Selection from films that contain boron by ionisation energy

Using LAK in VASP, we calculate the ionisation energy of 9 films that contain boron in sequence until one reaches 6.1 eV within 0.1 eV. All structures had been relaxed with PBEsol prior to these calculations. Earlier calculations give the band gap of each candidate:

| candidate | crystal structure | film | band gap (eV) |
|---|---|---|---|
| B2PN(11-20) | R3m | 8.7 Å | 0.70 |
| AlB3PN3(010) | Cm | 7.0 Å | 1.29 |
| AlB2N3(110) | – | 8 Å, Al at the surface | 0.33 |
| LiBeBO3(010) | P-1 | 11.9 Å | 5.21 |
| B3BiSbAs(11-20) | P3m1 | 7.3 Å | 0.51 |
| BN(110) | – | 8 Å, B at the surface | 3.32 |
| AlBN2(11-20) | P3m1 | 4.3 Å | 2.39 |
| BAs(110) | zinc blende | 10.1 Å | 0.82 |
| B3AsP2(110) | – | 10 Å, As at the surface | 0.95 |

Earlier results for films that contain boron show that a larger band gap mostly goes with a higher ionisation energy, which guides the choice of candidates.

1. The search begins with B2PN(11-20). Its calculated ionisation energy is 5.0 eV.
2. The value is too low. Next comes AlBN2(11-20), with a larger band gap of 2.39 eV, giving 5.1 eV.
3. Too low: the next candidate needs a larger band gap. BN(110), at 3.32 eV, yields 6.8 eV.

Within the candidate set, the search yields no hit. The expected band gap of the wanted crystal, inferred from the results and the guiding rule, lies between 2.39 eV and 3.32 eV. No untried candidate falls in this range. The closest computed value is 6.8 eV, for BN(110).